## Biaxial strain in the (0001) plane as a control parameter for the density of SrCeO3 (P3m1)

Calculations with PBE in VASP 6.6.1 are used to locate the biaxial strain in the (0001) plane at which SrCeO3 (P3m1) has a density of 5.88 g/cm³, within 0.02 g/cm³. Calculations are available only at -4.5, -3, -1.5 and 0 %.

The initial run is made at -3 % and gives 6.01 g/cm³. It is known that stretching a crystal usually lowers its density. Given a result that is too high, the search continued with -1.5 %, which gave 5.91 g/cm³.

This moved toward the target without reaching it. Continuing in the same direction to 0 % gives 5.83 g/cm³. Between -1.5 % and 0 % no further setting is available, and neither of their results lies within the tolerance of the target value. The target, 5.88 g/cm³, would be reached at about -0.9 % on a straight line between them. The closest result is that of -1.5 %, 5.91 g/cm³.